Searching crystals that contain gallium for a target elastic constant C13

Among 9 crystals that contain gallium, we want the one that reaches an elastic constant C13 of 101.13 GPa, within 3.00 GPa. We compute the elastic constant C13 with PBEsol in the unnamed code, one crystal after another.

Earlier calculations tell us the formation energy of all the candidates. Let us write them down.

| candidate | structure | formation energy (eV/atom) |
|---|---|---|
| Ga4In2Sb3As3 | P3m1 | −0.17 |
| GaAlAs2 | P3m1 | −0.37 |
| Ga2CuAgSe4 | I-4 | −0.43 |
| AlGa5N6 | R3 | −0.73 |
| Ga7Sb3As4 | R3m | −0.20 |
| GaAl3As4 | P3m1 | −0.40 |
| Al3GaIn2N6 | P3m1 | −0.74 |
| Ga3CuAs2Se2 | P-4m2 | −0.37 |
| Ga3AsPN | P3m1 | −0.17 |

We lean on a trend from earlier results. In crystals that contain gallium, the ones with a higher formation energy mostly show a lower elastic constant C13, and that tells us where to look.

The first candidate is Ga2CuAgSe4, which gives 55.31 GPa.

Too low. We move to a lower formation energy and take Al3GaIn2N6, whose formation energy is −0.74 eV/atom. It gives 100.73 GPa.

That matches what we want, so this crystal is our answer.